Locating a target mean nearest-neighbour distance for CdZnS2 (P3m1) by scanning the biaxial strain in the (10-10) plane

For CdZnS2 (P3m1), the biaxial strain in the (10-10) plane giving a mean nearest-neighbour distance of 2.412 Å within 0.002 Å is sought through PBE calculations in VASP. The accessible settings are limited to -2.4, -1.2, 0, +1.2 and +2.4 %.

We start at 0 % and obtain 2.426 Å. Because stretching a crystal usually moves its atoms apart, a result that is too high points to -2.4 % as the next setting. This run gives 2.402 Å.

Following a straight line through the latest pair of runs points to roughly -1.4 %. The calculation at -1.2 % returns 2.413 Å. Since this matches the target of 2.412 Å within the tolerance, no further runs are needed.